At which strain along [100] under uniaxial stress does the volume per atom of W2Si3Ge (Cmmm) reach 13.629 Å³, within 0.010 Å³? We answer this with PBEsol calculations in GPAW 26.7.0. We can only run the calculations at -3, -2, -1 and 0 %.

At 0 %, the first run gives 13.788 Å³. The current value is too high, and stretching a crystal usually gives it more volume. We therefore try -1 % and get 13.709 Å³. A straight line through the last two runs reaches the target near -2.0 %. The closest available setting is -2 %, which gives 13.629 Å³. That is close enough to 13.629 Å³. The search stops after three runs.